The question is which of 15 films with (110) faces has an ionisation energy of 7.7 eV, within 0.2 eV. I calculated candidates one at a time using r2SCAN in VASP. Structure relaxation was done earlier with PBE, and I kept those structures here. The table below gives the band gap of each candidate, taken from earlier calculations.

| candidate | crystal structure | film | band gap (eV) |
|---|---|---|---|
| SiGe(110) | zinc blende | 6.0 Å, H-capped | 1.79 |
| Na2Se(110) | – | 10 Å, Na at the surface | 2.55 |
| Sn(110) | diamond | 9.4 Å, H-capped | 0.59 |
| Ba2CaMoO6(110) | Fm-3m | 9.0 Å | 2.21 |
| NaAgO(110) | half-Heusler | 8.1 Å | 0.29 |
| SnO2(110) | I-42d | 8.3 Å | 1.95 |
| InAgS2(110) | I-42d | 6.3 Å | 1.80 |
| CdPdO2(110) | Pmna | 5.3 Å | 0.95 |
| ScAlN2(110) | P4/mmm | 8.7 Å | 1.85 |
| CaV2O6(110) | C2/m | 13.8 Å | 2.77 |
| YScN2(110) | P4/mmm | 14.2 Å | 0.45 |
| Na2Ag4Te3(110) | – | 8 Å, Ag at the surface | 0.59 |
| PbS(110) | rock salt | 4.3 Å | 2.07 |
| InSb(110) | zinc blende | 9.4 Å | 0.95 |
| AlAs(110) | zinc blende | 8.1 Å | 1.49 |

Among films with (110) faces, a larger band gap has mostly gone with a higher ionisation energy in earlier results, so I let that guide which candidate to try. The first candidate is InAgS2(110), and its ionisation energy comes out as 6.1 eV. To bring the value up I chose Na2Se(110), with a larger band gap (2.55 eV). It gives 4.8 eV. Na2Se(110) broke the rule of thumb, moving away from the target, so band gap is only a rough guide. The search continued. Since the result is below the target, I picked CaV2O6(110), with a larger band gap of 2.77 eV. Its result is 7.6 eV. This is the crystal I was looking for, so the search ends here.